Which of 10 crystals of space group P3m1 has a maximum zone-centre phonon frequency without LO shift of 1128.5 cm⁻¹, within 30.0 cm⁻¹? To find out, the maximum zone-centre phonon frequency without LO shift is calculated with optB88-vdW in CP2K 2026.2 for one candidate at a time.

For each candidate, the mean nearest-neighbour distance is already known from earlier calculations, and we list it below.

| candidate | mean nearest-neighbour distance (Å) |
|---|---|
| Al2PN | 2.04 |
| ZrHfCN | 2.30 |
| CdSiN2 | 1.84 |
| InBN2 | 1.72 |
| TaVMo | 2.69 |
| ZnPbSe2 | 2.62 |
| YAlInN3 | 2.26 |
| GeTeSe | 2.85 |
| In2PN | 2.31 |
| Ga2PN | 2.10 |

The search is guided by a trend seen in earlier results for crystals of space group P3m1, namely that those with a larger mean nearest-neighbour distance mostly have a lower maximum zone-centre phonon frequency without LO shift. The first candidate is TaVMo. Its maximum zone-centre phonon frequency without LO shift is 220.1 cm⁻¹. To raise the value, the next candidate is InBN2, with a smaller mean nearest-neighbour distance, namely 1.72 Å. Its result is 1112.2 cm⁻¹. This crystal therefore meets the target of 1128.5 cm⁻¹ within the tolerance, and the search ends after two runs.